For InPd (CsCl type), the goal is a lattice parameter a of 3.2251 Å, with a tolerance of 0.0030 Å. The setting to vary is the pressure, and each run is a PBEsol calculation in VASP. The available runs cover 0, 3, 6 and 9 GPa and nothing in between.

The first run, at 0 GPa, gives 3.2482 Å.

The value so far is too high. Since pressure usually shortens the lattice parameters, the next setting to try is 3 GPa, which gives 3.2260 Å. With the target reached within the tolerance, no further runs are needed. In total the search took two runs.